In this example we had 14 crystals that contain silver and wanted to find one with an effective hole mass of 0.715 mₑ, within 0.060 mₑ. We calculated the effective hole mass with PBE in GPAW, one candidate at a time. Before these calculations, the crystal structures had been relaxed with PBEsol. The following table shows the band gap for each candidate, taken from earlier calculations.

```
candidate,band gap (eV)
LiAgH2 (R-3m),0.30
Ag6AsPS8 (Pm),0.58
LiLu4CuAg2S8 (Cm),1.77
AlGaAg2S4 (I-4),1.48
LiAl4Ag3O8 (C2),1.34
AlGa3Ag4Te4Se4 (C2),0.49
ZnAgPS4 (I-4),2.35
KAg2PS4 (I-42m),1.26
Ag5IBrCl3 (Imm2),0.71
Al3GaAg4Te4Se4 (C2),0.83
TaNbAg2O6 (R3),1.64
LiAgCl2 (R-3m),2.59
Al2TlAgF8 (I4/mmm),3.05
AgAuO (Cmme),0.44
```

Among crystals that contain silver, a larger band gap had mostly gone together with a larger effective hole mass in earlier results. This pattern helped us decide which candidate to try.

Our first calculation was for Al2TlAgF8, which gave 1.216 mₑ.

The last value was too high, so we looked for a smaller band gap. With 2.59 eV, LiAgCl2 fit, and it gave 0.986 mₑ.

Using a linear estimate from the last two results, we expected the target at a band gap of about 2.05 eV. Among the remaining candidates, LiLu4CuAg2S8 was nearest, at 1.77 eV. It gave 0.586 mₑ.

The last two results defined a straight line, which met the target at a band gap of about 2.03 eV. We chose ZnAgPS4 (2.35 eV) as the closest match and obtained 0.739 mₑ.

That was close enough, and we had found the crystal we were after.